**Exercise: the minimum direct gap of GePb5O8 (P-1) as a function of the biaxial strain in the (001) plane**

Problem: at which biaxial strain in the (001) plane does the minimum direct gap of GePb5O8 (P-1) reach 2.949 eV, within 0.010 eV? We answer this with LAK calculations in VASP. Structural relaxation was not part of these runs: it had been done before with r2SCAN+rVV10. Calculations are available only at the following settings: -2, -1, 0, +1 and +2 %.

The first run, at +2 %, gives 2.661 eV. Here the first result is too low, and it came from an extreme setting. That leaves settings on one side only. Taking 0 % next, we obtain 2.818 eV. Next, a straight line through the two latest points suggests about −1.7 %. The nearest available choice, −2 %, yields 2.948 eV. The search ends at −2 % with 2.948 eV, after three runs.

For reference, all runs from this exercise are collected here in the order they were carried out.

| strain (%) | minimum direct gap (eV) |
|---|---|
| 2 | 2.661 |
| 0 | 2.818 |
| −2 | 2.948 |